Selection from crystals that contain indium by mean nearest-neighbour distance

To identify which of 11 crystals that contain indium has a mean nearest-neighbour distance of 2.46 Å, within 0.01 Å, candidates are calculated singly with PBEsol+D3 in SIESTA.

For every candidate, the mean atomic mass is known in advance, as listed here.

\begin{tabular}{lr}
\hline
candidate & mean atomic mass (u) \\
\hline
AlIn2N3 (P-3m1) & 49.77 \\
In3AsP2 (C222) & 80.22 \\
AlGaIn2Se6 (P-6m2) & 80.02 \\
InSe (P6\_3/mmc) & 96.90 \\
AlIn4SbP4 (Cm) & 73.19 \\
In6SbAs3N2 (P3m1) & 88.62 \\
InCuSe2 (P-4m2) & 84.08 \\
Al3In2As3P2 (R3m) & 59.73 \\
AlGaIn2As4 (R3m) & 78.25 \\
In4Se3S (C2/m) & 91.03 \\
Ga2InAs3 (P6\_3mc) & 79.84 \\
\hline
\end{tabular}

In earlier results for crystals that contain indium, the mean nearest-neighbour distance is mostly larger when the mean atomic mass is higher. This relation is used to select the next candidate.

1. First, AlGaIn2Se6 is calculated. Its mean nearest-neighbour distance is 2.57 Å.
2. The value lies above the target, so AlIn4SbP4, whose mean atomic mass is lower at 73.19 u, is calculated next. It gives 2.51 Å.
3. With the result too high, the search turns to a lower mean atomic mass. Al3In2As3P2, with 59.73 u, gives 2.46 Å.

The result agrees with the target of 2.46 Å within the tolerance. The search ends with this crystal.